At which share of Ta replaced by Ti does the Debye temperature of TaC (rock salt) come to 483 K, within 20 K? This is determined from PET-OMAD-S calculations carried out in UPET 0.3.1. Within the present scheme, calculations are possible exclusively at 0, 25, 50, 75 and 100 %.

At 100 %, the first calculation yields 862 K. The search began at an extreme of the available settings. The value obtained there was too high, which leaves only settings on one side. Of these, 75 % is taken next and gives 726 K. A straight line through the last two runs reaches the target at about 30 %. The nearest available setting, 25 %, gives 549 K. Linear estimation from the last two results places the target near 6 %. The closest setting available is 0 %, where the value is 488 K. This meets the target: at 0 % the value is 488 K, after four runs in total.